Searching crystals of three elements for a wanted shear modulus

To find which of 12 crystals of three elements comes within 3.00 GPa of a shear modulus of 73.33 GPa, I ran AM05 in SIESTA for one candidate at a time. Below is the mean nearest-neighbour distance of each candidate, taken from earlier calculations.

| candidate | mean nearest-neighbour distance (Å) |
|---|---|
| BaNbO3 (cubic perovskite) | 2.2125 |
| CaSnO3 (R-3) | 2.1281 |
| BaYO3 (Imma) | 2.3146 |
| BaClF (P4/nmm) | 2.8398 |
| InCu2Sb (P-6m2) | 2.5910 |
| GaIn2Sb3 (P3m1) | 2.7558 |
| WMoN2 (P3m1) | 1.9842 |
| K4I3Cl (Pm-3m) | 3.4984 |
| Cs4I3Br (Im-3m) | 3.9204 |
| MgCdO2 (P3m1) | 2.0453 |
| Sn5Te4S (I4/mmm) | 3.0432 |
| CaIn2Te4 (I-4) | 2.8611 |

For crystals of three elements, earlier results show a lower shear modulus mostly in those with a larger mean nearest-neighbour distance. The search follows this.

The first candidate is BaClF, with a shear modulus of 20.48 GPa. The value is too low, so a smaller mean nearest-neighbour distance is needed. WMoN2, at 1.9842 Å, gives 74.22 GPa. This is the crystal in question. The search is finished after two runs.